Target minimum direct gap 0.72 eV, tolerance 0.09 eV, among 11 crystals of space group Pm. Calculations one candidate at a time, rev-vdW-DF2 in CP2K.

Known volume per atom per candidate, taken from previous calculations:

```
candidate    volume per atom (Å³)
W4TeSe3S4                    20.3
WSeS                         19.6
PtSnSe2S2                    22.3
Pb4Te2SeS                    32.8
GaAl3N4                      10.9
WSiO5                        13.1
Ge3SnTe2Se2                  28.2
Mo4TeSe4S3                   20.6
WMoSe2S2                     19.6
Ge2Sn2TeSe3                  28.2
NaAuH2S2                     17.4
```

Among crystals of space group Pm, those with a larger volume per atom have mostly had a smaller minimum direct gap in earlier results. The choice follows this trend.

Run 1: GaAl3N4. Result 3.42 eV. Since the value is above the target, Ge3SnTe2Se2 follows, with its larger volume per atom of 28.2 Å³. It gives 0.58 eV. Being below the target, this result points to a crystal with a smaller volume per atom. PtSnSe2S2, whose volume per atom is 22.3 Å³, gives 0.59 eV. Since the value is below the target, Mo4TeSe4S3 follows, with its smaller volume per atom of 20.6 Å³. It gives 1.19 eV. No crystal found. The results and the search rule place the volume per atom of the wanted crystal between 20.6 Å³ and 22.3 Å³. None of the remaining untried candidates lies in that interval. Nearest value: 0.59 eV, for PtSnSe2S2.